The question was at which pressure the elastic constant C11 of NaBr (rock salt) would come to 85.8 GPa, with a tolerance of 3.0 GPa. Calculations with PBEsol in Quantum ESPRESSO were used to answer it. Runs were limited to 0, 2, 4 and 6 GPa, and the answer was sought among these settings only.

A first run was made at 0 GPa. It gave 45.5 GPa.

The opening run sat at one end of the range of settings, and its result was too low. That left settings on one side only, and the run at 2 GPa that followed gave 66.7 GPa.

The last two runs, joined by a straight line, pointed to about 3.8 GPa. The next run was therefore made at 4 GPa, the nearest available setting, and gave 86.5 GPa.

That result was close enough to 85.8 GPa, so the search stopped after three runs.